### Picking a crystal from crystals that contain strontium by its volume per atom

Among 12 crystals that contain strontium, I wanted one with a volume per atom of 20.90 Å³, to within 1.00 Å³. The volume per atom was calculated with PBE in VASP for one candidate at a time.

The candidates, with their known mean atomic mass:

```
candidate  structure  mean atomic mass (u)
NaSr2         I4/mmm                  66.1
SrPd2B3         Cmmm                  55.5
Sr3InN3       P6_3/m                  60.0
Ba2SrRe        P-6m2                 137.1
SrFeO4         P-6m2                  34.6
Sr2O          rutile                  63.7
SrWN2          P-3m1                  74.9
SrB           P4/nmm                  49.2
Sr3B           Fm-3m                  68.4
SrTe            P4mm                 107.6
SrO        NiAs type                  51.8
Sr3Hf          Fm-3m                 110.3
```

Earlier results for crystals that contain strontium show that those with a higher mean atomic mass mostly have a larger volume per atom. I used this to guide the choice.

I began with Ba2SrRe and got 42.31 Å³.

Since the result is above the target, I picked SrTe, with a lower mean atomic mass of 107.6 u. Its result is 34.16 Å³.

A straight line through the last two results puts the target at a mean atomic mass of about 59.6 u. The nearest candidate left is Sr3InN3 (60.0 u), and it gives 20.89 Å³.

This crystal fits the target within the tolerance, and I stopped the search after three runs.